This section searches 12 crystals of three elements for a crystal with a heat capacity at 300 K of 23.4 J/(K·mol of atoms), allowing a deviation of 0.3 J/(K·mol of atoms). Calculations with PBEsol in Quantum ESPRESSO are carried out for one candidate after another.

The table lists each candidate together with its mean atomic mass, which is already known.

```
candidate,structure,mean atomic mass (u)
KLaO2,R-3m,53
Al2SbAs,P-4m2,63
LiHgP,half-Heusler,80
ScInN2,R3m,47
Na4HF3,Pm-3m,19
Ti2TaB6,R-3m,38
HgZnTe2,P-4m2,130
TaNbW2,P4/mmm,160
ScAlN2,P-4m2,25
Rb6TeSe2,Immm,89
K4ICl3,Pm-3m,49
Sc3AlN4,I4/mmm,27
```

Earlier results for crystals of three elements indicate that the mean atomic mass and the heat capacity at 300 K mostly rise together. Candidates with a higher mean atomic mass are therefore expected to have a higher heat capacity at 300 K.

The first candidate is HgZnTe2, whose heat capacity at 300 K comes out as 24.4 J/(K·mol of atoms).

This is too high, so the next candidate should have a lower mean atomic mass: Rb6TeSe2, with 89 u. It gives 25.5 J/(K·mol of atoms).

The value for Rb6TeSe2 runs against the expected trend and lies further from the target. Other factors besides the mean atomic mass play a part, and the search continues. Because the last result is too high, the search moves to a crystal with a lower mean atomic mass, namely Al2SbAs (63 u). The result is 22.5 J/(K·mol of atoms).

Drawing a straight line through the two most recent results points to a mean atomic mass near 71 u. Among the crystals left, LiHgP, at 80 u, is nearest, and its result is 23.5 J/(K·mol of atoms).

This crystal meets the target of 23.4 J/(K·mol of atoms) within the tolerance, and the search ends after four runs.